The question considered here is the biaxial strain in the (001) plane at which GaAlAs2 (P-4m2) attains an in-plane stress of −1.04 GPa, with a tolerance of 0.20 GPa. Calculations with PBE, carried out in VASP, are used to answer it. Calculations are available only at -2, -1, +1 and +2 %.

A first calculation at +2 % yields 1.99 GPa.

The value obtained so far is too high. Since more stretching needs more tensile stress, the next setting is +1 %, which gives 1.03 GPa.

A straight line through the two most recent results suggests the target near −1.2 %. The closest available setting is at −1 %, and there the value is −1.11 GPa.

The result meets the target of −1.04 GPa within the tolerance, so the search stops after three runs.